The task is to find, among 13 crystals that contain potassium, a crystal with a band gap of 1.35 eV, give or take 0.10 eV. We compute the candidates one by one with HSE06@PBE in GPAW. The relaxed structures come from PBE. We already have the mean atomic mass for each crystal, listed below.

| candidate | structure | mean atomic mass (u) |
|---|---|---|
| KAg2AsO4 | I-42m | 49.22 |
| K2SnI6 | P4/mnc | 106.48 |
| K4AgAuSb2 | C2/m | 88.09 |
| K2Na2SiGeAs4 | C2 | 52.46 |
| K3As | P6_3/mmc | 48.05 |
| KSbN2O8 | R-3 | 26.41 |
| K2NaAlP2 | Ibam | 31.69 |
| Cs7K5In2As6 | Pm | 90.25 |
| KNaH2Se2 | Pm | 37.01 |
| K2BiSbO6 | R3 | 50.49 |
| K2PdCl4 | P4/mmm | 46.63 |
| KLuS2 | R-3m | 69.55 |
| KCl | rock salt | 37.27 |

In crystals that contain potassium, a smaller band gap mostly goes with a higher mean atomic mass, according to earlier results. This guides the search.

We start with KAg2AsO4, which gives 1.73 eV. Too high. Next is K2Na2SiGeAs4, whose mean atomic mass is higher, at 52.46 u. The result is 1.36 eV. That matches 1.35 eV. The search ends after two runs.